Aim: find among 12 crystals that contain zinc one whose effective hole mass is 1.46 mₑ, within 0.05 mₑ. Candidates are run one by one with r2SCAN in VASP.

For each candidate, the band gap from previous calculations is listed below.

```
candidate,band gap (eV)
Mg3ZnSeS3 (Pm),3.2
ZnMoO4 (I4_1/a),2.1
TiZnO3 (R-3),3.5
Zn3HgTe2Se2 (Cm),0.7
Zn3MoN4 (Pmn2_1),2.5
ZnCdHgSe3 (Cm),0.6
MgZn2CdO4 (C2),1.4
ZnIn2Te3Se (Cm),1.0
SrZnO2 (R-3m),2.7
Zn3Be2TeS4 (R3m),1.9
MgZnSi2As4 (I-4),1.5
Mg5ZnSe6 (Cmmm),1.1
```

Among crystals that contain zinc, a larger band gap has mostly gone with a larger effective hole mass in earlier results. The search uses this as a guide. A first run on MgZnSi2As4 returns an effective hole mass of 0.22 mₑ. The value falls short, so we pick SrZnO2, with a larger band gap of 2.7 eV. Result: 1.38 mₑ. That is too low, so a crystal with a larger band gap is next: Mg3ZnSeS3, whose band gap is 3.2 eV. It gives 0.56 mₑ. Against expectation, Mg3ZnSeS3 lands further from the target. Band gap is evidently not the only factor, and the search continues. As the result is below the target, the next candidate should have a larger band gap. TiZnO3, at 3.5 eV, comes out at 1.44 mₑ. That matches the target of 1.46 mₑ. Search closed after four runs.